## Screening films that contain zinc by work function

We want to find, among 10 films that contain zinc, one with a work function of 4.59 eV give or take 0.04 eV. Each candidate is calculated in turn using VASP with LDA.

The table below lists the mean nearest-neighbour distance of each candidate, taken from earlier calculations.

| candidate | crystal structure | film | mean nearest-neighbour distance (Å) |
|---|---|---|---|
| Zn2Pb3S5(001) | – | 15 Å, Zn at the surface | 2.589 |
| ZnSnP2(110) | I-42d | 5.9 Å | 2.360 |
| Zn3Al8In4Pt3(100) | – | 9 Å, In at the surface | 2.555 |
| MnZn2Ni(110) | P4/mmm | 3.7 Å | 2.422 |
| Zn3Al8Tl4Pt3(100) | – | 9 Å, Tl at the surface | 2.554 |
| Li3Zn5Cd2(001) | – | 7 Å, Cd at the surface | 2.593 |
| ZnCu(11-20) | R-3m | 6.5 Å | 2.471 |
| Li3Zn5Ag2(001) | – | 7 Å, Ag at the surface | 2.566 |
| Li3Mg2Zn5(001) | – | 7 Å, Mg at the surface | 2.573 |
| MgZnO2(010) | Cmmm | 15.4 Å | 1.905 |

In earlier results for films that contain zinc, the work function was mostly smaller where the mean nearest-neighbour distance was larger. We use that to pick the next candidate.

1. The first candidate is Li3Zn5Cd2(001), and its work function comes out at 4.25 eV.
2. The result is below the target. Next is ZnCu(11-20), whose mean nearest-neighbour distance is smaller at 2.471 Å, and it comes out at 4.66 eV.
3. A linear estimate from the last two results points to a mean nearest-neighbour distance of roughly 2.492 Å. We take Zn3Al8Tl4Pt3(100), at 2.554 Å the nearest one left, and obtain 4.31 eV.

This is where the search stops. Judging by the results and the guiding rule, a matching crystal would have a mean nearest-neighbour distance somewhere between 2.471 Å and 2.554 Å. Among the candidates not yet tried, none lies there. The closest result so far is 4.66 eV, for ZnCu(11-20).